**Looking through crystals of four elements for the target formation energy**

We go through 12 crystals of four elements one at a time, computing the formation energy with PBEsol in Quantum ESPRESSO 7.5, until one lands within 0.1000 eV/atom of -1.8553 eV/atom. For each candidate, the mean nearest-neighbour distance is already known from earlier calculations. The table collects these values.

| candidate | mean nearest-neighbour distance (Å) |
|---|---|
| ZrHfNi4Si4 (Cmmm) | 2.3689 |
| TiTaSi2Ge2 (C2) | 2.5715 |
| BaGe2PbO6 (P4/mmm) | 2.0995 |
| Al4TeSeS2 (Pm) | 2.3631 |
| Ru8Ge2BP (I4mm) | 2.2792 |
| RbLiNb2S6 (R32) | 2.4864 |
| Ba2InSbSe5 (Cmc2_1) | 2.7743 |
| MgZrB2O6 (R-3) | 1.5286 |
| Ca6Sb2AsN (Fm-3m) | 2.6560 |
| K2NbBiO6 (Fm-3m) | 2.1688 |
| Ca2ZrTiO6 (R3m) | 2.0257 |
| Ba2TaRuO6 (P4/mmm) | 2.1477 |

Among crystals of four elements, a larger mean nearest-neighbour distance mostly goes with a higher formation energy, according to earlier results. The search uses this to pick candidates.

The calculation for TiTaSi2Ge2, our first pick, gives -0.4971 eV/atom.

Above target, so a smaller mean nearest-neighbour distance is next: Ba2TaRuO6 (2.1477 Å) gives -2.5350 eV/atom.

Linear estimate: a mean nearest-neighbour distance of about 2.2890 Å. Nearest remaining candidate: Ru8Ge2BP (2.2792 Å). Result: 0.0212 eV/atom.

We fit a straight line to the last two results and find a mean nearest-neighbour distance of about 2.1827 Å. Among the rest, K2NbBiO6 (2.1688 Å) is nearest. It gives -1.8578 eV/atom.

This crystal is the one the search looks for, so it stops here.